### Matching a target mean nearest-neighbour distance within crystals that contain nitrogen

11 crystals that contain nitrogen are candidates. Target mean nearest-neighbour distance: 2.067 Å, within 0.009 Å. Each is calculated in turn with MEAM in LAMMPS.

Mean atomic mass is known for all candidates and listed here:

| candidate | mean atomic mass (u) |
|---|---|
| AlN (zinc blende) | 20 |
| AlN (rock salt) | 20 |
| TiAl2N3 (Pmmn) | 24 |
| TiN (P6_3/mmc) | 31 |
| TiN (rock salt) | 31 |
| TiAlN2 (P4/mmm) | 26 |
| TiAlN2 (R-3m) | 26 |
| TiN (NiAs type) | 31 |
| AlN (wurtzite) | 20 |
| AlN (R3m) | 20 |
| AlN (NiAs type) | 20 |

For crystals that contain nitrogen, earlier results link a higher mean atomic mass mostly to a larger mean nearest-neighbour distance, which guides the next choice.

First candidate: TiN (P6_3/mmc), mean nearest-neighbour distance 2.111 Å. The result is too high, so TiAlN2 (P4/mmm) follows, its mean atomic mass lower at 26 u. Result 2.076 Å. That meets the target. The search ends with this crystal after two runs.